Choice of the share of Se replaced by Te for a given lattice parameter b of HfTiSe4 (single layer)

The aim is to find the share of Se replaced by Te at which HfTiSe4 (single layer) has a lattice parameter b of 6.4577 Å, to within 0.0200 Å. Calculations use SevenNet-0 in SevenNet 0.13.0. The choice of setting is limited to 0, 25, 50, 75 and 100 %.

The first run, at 100 %, gives 6.7273 Å. The first run was at an end of the available range, and the result came out too high. This leaves settings on one side only. The next choice is 75 %, which gives 6.6696 Å.

The last step went the right way but not far enough. The next run is at 25 %. It gives 6.4495 Å. The result meets the target of 6.4577 Å within the tolerance. The search ends after three runs. For exactly 6.4577 Å, interpolation between runs gives a setting of about 26.9 %.